Take TiVO4 (I-4m2). We change its pressure until the change in volume per atom is −4.644 %, within 0.400 %. The calculations are PBEsol, done in VASP 6.6.1. There are runs at 4, 8, 12 and 16 GPa. Those are the only settings we can use.

First try: 4 GPa. That gives −2.485 %. With the extreme setting yielding an excessive value in the first run, the remaining candidates all lie on a single side. The subsequent calculation at 12 GPa returns −7.289 %.

From a straight line through the last two runs, the target sits at roughly 7.6 GPa. Running at 8 GPa, the closest option, gives −4.904 %. This is close enough to −4.644 %. We are done, after three runs.